# Which of the films that contain gallium has the wanted surface energy?

Which of 12 films that contain gallium has a surface energy of 2.2 J/m², within 0.1 J/m²? We calculate the surface energy for one candidate at a time with MACE-MPA-0+D3(BJ) in MACE. For each candidate, the mean nearest-neighbour distance is available from previous calculations and is listed below.

\begin{tabular}{lrrr}
\hline
candidate & crystal structure & film & mean nearest-neighbour distance (Å) \\
\hline
Al4GaAs5(100) & I-4 & 4.5 Å & 2.568 \\
Ga3AsP2(010) & Imm2 & 5.8 Å & 2.347 \\
GaP(11-20) & wurtzite & 7.8 Å & 2.330 \\
Ga4InP5(11-20) & R3m & 5.9 Å & 2.345 \\
Ga4InAs2P3(11-20) & R3m & 6.0 Å & 2.380 \\
GaAlN2(010) & Cm & 6.3 Å & 1.853 \\
Ga2AsP(010) & Cm & 11.7 Å & 2.369 \\
GaInTeS(100) & Pmn2\_1 & 6.1 Å & 2.569 \\
Ga2In3As3P2(11-20) & R3m & 8.4 Å & 2.466 \\
ScAl2Ga3N6(10-10) & P31m & 9.7 Å & 1.884 \\
GaIn2Sb2As(010) & Cm & 4.5 Å & 2.580 \\
Ga2GeS(110) & I-42d & 7.9 Å & 2.386 \\
\hline
\end{tabular}

To choose the next candidate, we rely on a trend seen in earlier results for films that contain gallium: a larger mean nearest-neighbour distance mostly comes with a lower surface energy. Starting with GaIn2Sb2As(010), we get 0.5 J/m². The result is below the target, so we pick a crystal with a smaller mean nearest-neighbour distance. ScAl2Ga3N6(10-10), at 1.884 Å, gives 2.2 J/m². This is the crystal we were looking for, and the search ends here.